We look for the pressure at which the volume per atom of Ca (fcc) reaches 35.3 Å³ within 0.4 Å³, and answer this with PBEsol calculations in VASP. Only the settings 0, 1.5, 3 and 6 GPa are open to calculation.

The search begins at 0 GPa, where the result is 40.6 Å³. So far the result is too high, and pressure lowers the volume per atom. The search therefore continues with 3 GPa and obtains 35.4 Å³. This lies within the tolerance of the target, so the search ends.